# Setting the mean nearest-neighbour distance of GeC (R-3m) by way of the thickness of a film with (11-20) faces

We look for the thickness of a film with (11-20) faces that brings the mean nearest-neighbour distance of GeC (R-3m) to 1.728 Å (tolerance 0.002 Å), calculating with PET-OMat-S in UPET 0.3.1. The available settings are 6.5, 9.8, 13 and 16.3 Å, and no others.

We start at 9.8 Å and get 1.747 Å.
That is too high. One run alone does not tell which way to go, so the next is at 6.5 Å. It gives 1.728 Å.
That matches 1.728 Å within the tolerance, so no more runs are needed.